**The density of states near the Fermi level of TaNb2N3 (Amm2) as a function of thickness of a film with (010) faces: locating a target value**

Using PBEsol in VASP, we search for the thickness of a film with (010) faces at which the density of states near the Fermi level of TaNb2N3 (Amm2) equals 0.55 states/eV per atom, give or take 0.01 states/eV per atom. Calculations are available only at 4.4, 5.9, 7.3 and 8.8 Å, so the answer has to be one of these settings.

Starting at 5.9 Å, we find 0.58 states/eV per atom.

Too high so far. Since one run alone does not show which way to go, a second one follows at 7.3 Å, yielding 0.55 states/eV per atom.

This lies within the tolerance, so 0.55 states/eV per atom counts as reached after two runs in total.